Calculations with SevenNet-l3i5 in SevenNet were run one candidate at a time to find which of 14 crystals that contain tin gives a maximum zone-centre phonon frequency without LO shift of 285.53 cm⁻¹ within 20.00 cm⁻¹. Earlier calculations had given the following values of mean nearest-neighbour distance for the candidates.

| candidate | mean nearest-neighbour distance (Å) |
|---|---|
| NiAuSn2 (P3m1) | 2.64 |
| GaNi6Sn (P-6m2) | 2.53 |
| ZrHfSn2O8 (Pm) | 2.06 |
| Ni2AgSn (Heusler) | 2.68 |
| V3Mn3Sn2 (Amm2) | 2.48 |
| MgCd3Sn2O8 (Pm) | 2.14 |
| LiAlSn2O6 (R3) | 1.99 |
| ZnSnO3 (R32) | 2.06 |
| La6ZnSnC2 (P4/mmm) | 2.82 |
| Si3GeSn2P8 (Pm) | 2.31 |
| Hf2SnPb3O9 (P4/mmm) | 2.24 |
| GeSnO4 (Cmmm) | 1.95 |
| Al4CuSnO8 (C2/m) | 1.89 |
| CaHf2SnO6 (Amm2) | 2.08 |

For crystals that contain tin, earlier results indicated that the maximum zone-centre phonon frequency without LO shift was mostly lower where the mean nearest-neighbour distance was larger. The search made use of this.

ZrHfSn2O8 was calculated first. Its maximum zone-centre phonon frequency without LO shift came out at 656.90 cm⁻¹.

The value was above the target. Ni2AgSn followed, with a larger mean nearest-neighbour distance of 2.68 Å, and yielded 184.67 cm⁻¹.

A linear estimate from the last two results placed the target near a mean nearest-neighbour distance of 2.55 Å. The closest remaining candidate, GaNi6Sn at 2.53 Å, returned 278.10 cm⁻¹.

This crystal satisfied the criterion, and the search was closed.